The task: among 12 crystals that contain bismuth, find one whose formation energy is −0.2459 eV/atom, within 0.0300 eV/atom. We run PET-OMAD-S+D3(BJ) in UPET 0.3.1 for one crystal at a time. We already know the volume per atom of each candidate from earlier calculations:

| candidate | structure | volume per atom (Å³) |
|---|---|---|
| BiSbTe3 | R3m | 30.5 |
| Mg3Bi2S2Cl8 | C2/m | 23.0 |
| Bi2TeSe | P3m1 | 29.4 |
| Bi2Te3 | R-3m | 31.5 |
| Bi3SbTe6 | Cm | 31.1 |
| Bi2Se3 | R-3m | 26.6 |
| BiSb3S6 | R3m | 22.7 |
| AlGa2BiN4 | Pm | 12.7 |
| ScBi2SbS6 | R3m | 22.5 |
| BiSbTe2S | R3m | 27.9 |
| Bi4Te3S3 | C2/m | 28.5 |
| BiSbSe3 | R3m | 25.7 |

Earlier results give us a rule of thumb for crystals that contain bismuth. When the volume per atom is larger, the formation energy is mostly higher too. This guides which candidate we try.

First up is BiSb3S6, with a formation energy of −0.4012 eV/atom. That is too low. So next we pick a crystal with a larger volume per atom: BiSbSe3, at 25.7 Å³. It gives −0.3167 eV/atom. The result is too low. We move to a larger volume per atom and take Bi2Se3 (26.6 Å³). It gives −0.3853 eV/atom. Bi2Se3 moved us away from the target. The volume per atom alone does not decide the result. The search continues. We are below the target. So we look for a larger volume per atom. Bi4Te3S3, at 28.5 Å³, gives −0.3157 eV/atom. The linear estimate from the last two results is a volume per atom of about 30.4 Å³. BiSbTe3, at 30.5 Å³, is the nearest one left. Its result is −0.1701 eV/atom. A linear estimate through the last two points gives a volume per atom of about 29.5 Å³. Among the remaining crystals, Bi2TeSe is nearest (29.4 Å³). We get −0.2534 eV/atom. It meets the target within the tolerance. We have found our crystal.